Here we search 11 crystals of space group P3m1 that contain sulfur for a minimum direct gap of 2.27 eV, to within 0.07 eV. Each candidate is calculated in turn with HSE06, using VASP. The table below gives the known mean atomic mass of each candidate.

| candidate | mean atomic mass (u) |
|---|---|
| Zn3Se2S | 64 |
| Mg5HgSe2S4 | 51 |
| MgHgS2 | 72 |
| HgPbSeS | 130 |
| AlAgS2 | 50 |
| ZnHgSeS | 94 |
| MgCdS2 | 50 |
| MgZnS2 | 38 |
| CdHgSeS | 106 |
| CdS | 72 |
| Zn5HgSe2S4 | 68 |

The choice is guided by a trend seen earlier for crystals of space group P3m1 that contain sulfur: those with a higher mean atomic mass tend to have a smaller minimum direct gap. Candidate one is Zn5HgSe2S4, and it gives 1.85 eV. Since the value falls short, we turn to Mg5HgSe2S4, with a lower mean atomic mass of 51 u. The result is 2.24 eV. That matches 2.27 eV closely enough, so this crystal is the one.